The task is to find the biaxial strain in the (10-10) plane that brings the mean nearest-neighbour distance of HfMoN2 (P-3m1) to 2.213 Å. A deviation of up to 0.001 Å is accepted. We use PBE in the unnamed code. We can compute results at -1.6, -0.8, 0, +0.8 and +1.6 %, and at no other setting.

A first run at 0 % gives 2.230 Å. A value that is too high calls for a change of setting. Since stretching a crystal usually moves its atoms apart, the change went toward −1.6 %. This gave 2.213 Å. This matches the target within the tolerance, so the search ends after two runs.